### Zn2GaCuS4 (I-42m): setting the lattice parameter c by share of S replaced by Br

Our goal here: a lattice parameter c of 10.757 Å for Zn2GaCuS4 (I-42m), within 0.030 Å, by choosing the right share of S replaced by Br. All runs are done with PBEsol in VASP 6.6.1. Runs can only be done at the following settings: 0, 6.25, 12.5 and 25 %.

Starting at 0 %, we obtain 10.591 Å.

The first run, at the outermost setting, gave a value that is too low. With that, the search can only move in one direction. Next comes 6.25 %, with a result of 10.740 Å. This is within the tolerance of the target, so the search stops here.